At which share of Ga replaced by B does the maximum zone-centre vibration frequency of GaP (wurtzite) come to 804.48 cm⁻¹, within 2.00 cm⁻¹? Calculations with PBEsol, run in the unnamed code, are used to find out. The settings open to calculation are limited to 0, 33.3, 50, 83.3 and 100 %.

A first run at 0 % yields 379.84 cm⁻¹. A value below the target from the first run, taken at an end of the range, leaves only one direction open. Next in that direction is 50 %, with a result of 738.40 cm⁻¹. The change was in the right direction but insufficient. At 100 %, further along, the result is 808.41 cm⁻¹. Between 50 % and 100 % the value must pass the target. At 83.3 %, in between, the result is 798.07 cm⁻¹. No available setting reaches 804.48 cm⁻¹ within the tolerance. The adjacent settings 83.3 % and 100 % give results on either side of it. Setting 100 % is the closer, with 808.41 cm⁻¹, and a linear estimate between the two gives about 94 %.